### Search among crystals that contain indium for a given effective hole mass

Among 9 crystals that contain indium, a crystal with an effective hole mass of 0.67 mₑ ± 0.06 mₑ is sought. Candidates are calculated one by one with PBEsol in VASP 6.6.1. For each candidate, the minimum direct gap from earlier calculations is as follows.

| candidate | structure | minimum direct gap (eV) |
|---|---|---|
| CsInS2 | I-42d | 1.914 |
| Cs2LiInCl6 | R-3m | 3.347 |
| Al3In3AsP5 | P3m1 | 0.839 |
| Sc2InN3 | P3m1 | 1.683 |
| In5AsP4 | I-4 | 0.371 |
| YInSi2O7 | C2 | 3.621 |
| TaInN2O | C2/m | 0.663 |
| AlIn2AsP2 | I-4m2 | 0.854 |
| ScInO3 | R3m | 2.223 |

The selection uses a trend seen in earlier results for crystals that contain indium: a larger minimum direct gap mostly comes with a larger effective hole mass. Run 1: Al3In3AsP5, effective hole mass 0.26 mₑ. The result is too low. CsInS2, with a larger minimum direct gap of 1.914 eV, follows and gives 0.97 mₑ. Linear estimate from the last two points: target at a minimum direct gap of about 1.460 eV. Closest remaining candidate: Sc2InN3, at 1.683 eV. Result: 0.67 mₑ. This is within the tolerance of the target, so this crystal is the one sought.